Which of the crystals of space group Pmmm has the wanted formation energy?

We search 10 crystals of space group Pmmm for a crystal whose formation energy is −3.47 eV/atom to within 0.10 eV/atom. Each candidate is calculated separately with r2SCAN+rVV10, using the unnamed code. The mean nearest-neighbour distance of each candidate is known from earlier calculations and is listed in the table below.

| candidate | mean nearest-neighbour distance (Å) |
|---|---|
| Ni7Cu4PdSn4 | 2.597 |
| Co2IrRuSi8 | 2.317 |
| CuPd2Sn | 2.732 |
| Co2PdRuSi8 | 2.318 |
| Ti2ZnSn | 2.773 |
| Sc3GaN4 | 2.192 |
| ZrHfGe2O8 | 1.958 |
| SrHfTiPbO6 | 2.142 |
| Co2PtRuSi8 | 2.320 |
| ZrHfTi2O8 | 1.998 |

We can use a trend from earlier results for crystals of space group Pmmm: those with a larger mean nearest-neighbour distance mostly show a higher formation energy.

Starting with Co2IrRuSi8, we obtain −0.41 eV/atom. Since the result is above the target, the next candidate should have a smaller mean nearest-neighbour distance. We choose ZrHfTi2O8 (1.998 Å), which gives −3.51 eV/atom. This matches the target of −3.47 eV/atom within the tolerance, so this crystal is the one we were looking for, found after two runs.